Which of 10 crystals of space group C2/m has a band gap of 2.720 eV, within 0.100 eV? We calculate the band gap for one candidate at a time, with rVV10 in Quantum ESPRESSO. All structures are first relaxed with r2SCAN. Only then do we compute the values.

For all candidates the mean atomic mass is known in advance. Here it is:

| candidate | mean atomic mass (u) |
|---|---|
| YNbO4 | 41 |
| MoPb2O5 | 74 |
| HfTa3C2 | 124 |
| WPb2O5 | 85 |
| HfTaC2 | 96 |
| TiTa3C2 | 102 |
| TaNbC2 | 74 |
| RbAuI3 | 133 |
| Pb4Te3S | 155 |
| NbGaO4 | 38 |

The choice follows a trend from earlier results for crystals of space group C2/m: a higher mean atomic mass mostly comes with a smaller band gap.

HfTaC2 goes first. It gives 0.000 eV.

Too low. NbGaO4 has a lower mean atomic mass, 38 u. Its result is 3.621 eV.

The linear estimate gives a mean atomic mass of about 52 u. Of the crystals left, YNbO4 lies nearest, at 41 u. We get 3.398 eV.

Too high. MoPb2O5 has a higher mean atomic mass, 74 u. Its result is 2.683 eV.

So this crystal is the one we want. The search ends.